Among 13 crystals of space group I4/mcm, we seek an effective electron mass of 0.488 mₑ, within 0.020 mₑ. Each trial is one r2SCAN calculation in the unnamed code.

Below, band gap for each candidate, taken from earlier calculations.

| candidate | band gap (eV) |
|---|---|
| AlInO3 | 1.385 |
| LaScO3 | 3.749 |
| KInS2 | 2.724 |
| MgHfO3 | 2.753 |
| GaBiO3 | 1.785 |
| CsInS2 | 2.657 |
| SrTaNO2 | 1.208 |
| HgPbS2 | 0.463 |
| ScAlO3 | 3.223 |
| Ba3SnO5 | 1.952 |
| MgPbS2 | 0.341 |
| AlGaO3 | 1.135 |
| SrZrO3 | 4.232 |

Guide: in earlier results for crystals of space group I4/mcm, the effective electron mass is mostly larger where the band gap is larger. The search begins with MgPbS2, giving 0.293 mₑ. Too low, so the next pick has a larger band gap: SrTaNO2, 1.208 eV, giving 0.476 mₑ. This is the one looked for. It agrees with 0.488 mₑ within the tolerance.